Problem: find the share of In replaced by Al for which the density of In4Sb3N (P-43m) equals 4.37 g/cm³ within a tolerance of 0.08 g/cm³. Calculations use MACE-MPA-0 in MACE 0.3.16. Consider only 0, 25, 75 and 100 %, since runs at any other setting are not possible here.

A first calculation at 75 % gives 4.82 g/cm³. Too high. To learn which way to move, a second run follows at 25 %, giving 5.57 g/cm³. Since the step increased the distance to the target, the next setting is 100 %, on the opposite side. It yields 4.32 g/cm³. The result is within the tolerance of the target value, so no further run is needed. The search took three runs.

The following table lists each run in turn, from first to last.

```
share replaced (%)  density (g/cm³)
75                             4.82
25                             5.57
100                            4.32
```